Matching a wanted entropy at 298 K within a set of crystals of two elements

Which of 11 crystals of two elements has an entropy at 298 K of 22.74 J/(K·mol of atoms), within 0.30 J/(K·mol of atoms)? We calculate the entropy at 298 K for one candidate at a time, with PET-OMAD-S in UPET.

The table shows the mean nearest-neighbour distance for each candidate. These values come from earlier calculations.

```
candidate,structure,mean nearest-neighbour distance (Å)
Sc7Ti,P-6m2,3.08
RbBi2,cubic Laves,3.56
CuIr,WC type,2.62
Ge2C,I4_1/amd,2.04
TaV3,Fm-3m,2.64
AgIr3,P4/mmm,2.68
PtIr,P4/mmm,2.74
La2S3,P-3m1,2.85
TaRh3,Cu3Au type,2.72
TaIr3,Cu3Au type,2.75
MgCu2,cubic Laves,2.59
```

The mean nearest-neighbour distance helps us here. In earlier results for crystals of two elements, crystals with a larger mean nearest-neighbour distance mostly also had a higher entropy at 298 K.

First we calculate PtIr. Its entropy at 298 K is 36.83 J/(K·mol of atoms).

The result is too high. A crystal with a smaller mean nearest-neighbour distance should help. We choose Ge2C, at 2.04 Å, and get 22.71 J/(K·mol of atoms).

With this crystal the search is complete.